### Search among crystals of space group Imma for a wanted volume per atom

The task was to find which of 13 crystals of space group Imma had a volume per atom of 11.550 Å³, within 0.200 Å³. The volume per atom was calculated with PBE in Quantum ESPRESSO for one candidate at a time.

The following table lists the mean atomic mass, already known for each candidate.

<table>
<tr><th>candidate</th><th>mean atomic mass (u)</th></tr>
<tr><td>In2CO</td><td>64.41</td></tr>
<tr><td>LiCuAg</td><td>59.45</td></tr>
<tr><td>CsPd2F5</td><td>55.09</td></tr>
<tr><td>VO2</td><td>27.65</td></tr>
<tr><td>TiMoN</td><td>52.61</td></tr>
<tr><td>LaCoO3</td><td>49.17</td></tr>
<tr><td>Y2BiSbO7</td><td>56.41</td></tr>
<tr><td>GaInCdO4</td><td>51.56</td></tr>
<tr><td>NaBiSe2</td><td>97.48</td></tr>
<tr><td>PdPbO2</td><td>86.40</td></tr>
<tr><td>Zr2CO</td><td>52.61</td></tr>
<tr><td>LiCuPt</td><td>88.52</td></tr>
<tr><td>La2HfTiO7</td><td>56.02</td></tr>
</table>

Previous results for crystals of space group Imma pointed to a larger volume per atom in those with a higher mean atomic mass, and this served as the guide for the search.

The calculation for the first candidate, Zr2CO, gave 12.659 Å³.

Since the value was too high, the next candidate had a lower mean atomic mass. This was LaCoO3, with a mean atomic mass of 49.17 u, and it gave 11.434 Å³.

That result matched 11.550 Å³ within the tolerance, so the search stopped after two runs.